At what biaxial strain in the (001) plane does W2Mo2Se7S (Pm) attain an effective hole mass of 0.680 mₑ, to within 0.009 mₑ? Calculations with r2SCAN+rVV10 in VASP are used to answer this. Structural relaxation was carried out beforehand with a different method, r2SCAN+D3(BJ). Within this study, a crystal can be evaluated at 0, +1.5, +3 and +4.5 % only.

A first calculation is made at 0 % and returns 0.861 mₑ.

The first run used the extreme setting, and the value it gave is too high. Only settings on one side of the range remain, so +3 % is tried next. It gives 0.723 mₑ.

A linear estimate from the last two runs places the target near +3.9 %. The closest setting available is +4.5 %, which yields 0.680 mₑ.

The result lies within the tolerance, so the search is concluded.